# Finding the biaxial strain in the (11-20) plane that gives Al2SbAs (R3m) a chosen maximum zone-centre phonon frequency without LO shift

At which biaxial strain in the (11-20) plane does the maximum zone-centre phonon frequency without LO shift of Al2SbAs (R3m) reach 351 cm⁻¹, within 2 cm⁻¹? Calculations with PBE in VASP answer this. The choice is limited to -1, 0, +1 and +2 %, since runs are possible only there.

A first run at +1 % yields 339 cm⁻¹.

A second run is needed to find the direction, as the value is too low. At −1 % it gives 354 cm⁻¹.

Since the results at −1 % and +1 % bracket the target, 0 % is tried next and gives 346 cm⁻¹.

The search ends without a match. Settings −1 % and 0 % are neighbours whose results enclose 351 cm⁻¹, yet both miss the tolerance. The best available is −1 % (354 cm⁻¹), and interpolating between the two gives about −0.6 %.